At what strain along [0001] under uniaxial stress does the density of GaInAsN (R3m) reach 5.80 g/cm³, to within 0.01 g/cm³? This question is addressed here by calculations with PBE in VASP. The set of settings at which calculations were possible is limited to -2, -1, 0, +1 and +2 %.

A first run is made at -2 %, giving 5.83 g/cm³. At this stage the result is too high. It is known that stretching a crystal usually lowers its density, and the search therefore moves to 0 %. This setting gives 5.77 g/cm³.

On a linear estimate from the last two points, the target should be reached at roughly -1.0 %. At -1 %, the nearest setting available, the calculation gives 5.80 g/cm³. The result is therefore within the tolerance, and the search concludes.